**Finding the biaxial strain in the (0001) plane at which SnPbO2 (R3m) reaches a target minimum direct gap**

Problem: for SnPbO2 (R3m), which biaxial strain in the (0001) plane brings the minimum direct gap to 1.71 eV within 0.01 eV? Each trial is an r2SCAN calculation in VASP 6.6.1. The available settings are limited to -3, -1.5, 0, +1.5 and +3 %.

At 0 %, the first run gives 1.66 eV.

The value is below the target, but one point gives no direction. A second run at +3 % gives 1.74 eV.

A linear estimate gives about +1.9 %. The nearest setting that can be run is +1.5 %. It gives 1.70 eV.

Close enough to 1.71 eV, within the tolerance. Done.